A search was made for the biaxial strain in the (100) plane at which the volume per atom of ThSbTe (P4/nmm) equals 29.06 Å³ to within 0.05 Å³, using PBEsol as implemented in VASP. Only the settings -2, -1, 0, +1 and +2 % can be examined, as the runs are restricted to these values.

The search begins at +1 %, where the value is 29.16 Å³. Because stretching a crystal usually gives it more volume, a result that is too high points to the side of the range where 0 % lies, and the run at that setting gave 28.93 Å³. Between 0 % and +1 %, two adjacent settings among those available, the result passes through the target of 29.06 Å³ without either one falling within the tolerance. Of these, +1 % is closer, at 29.16 Å³, and linear interpolation suggests the target would be met at about +0.6 %.